We look for the biaxial strain in the (010) plane at which Ca3MnO4 (C2/m) has a volume per atom of 13.16 Å³. A deviation of up to 0.01 Å³ is accepted. Each run is a PET-OMat-S+D3(BJ) calculation with UPET. Only the settings -0.5, 0, +0.5 and +1 % are available for runs.

The search begins at 0 %, with a result of 13.07 Å³.

So far the result is too low. From physics, stretching a crystal usually gives it more volume. The next setting is chosen on the side this points to. +0.5 % gives 13.16 Å³. That is close enough to 13.16 Å³. We stop after two runs.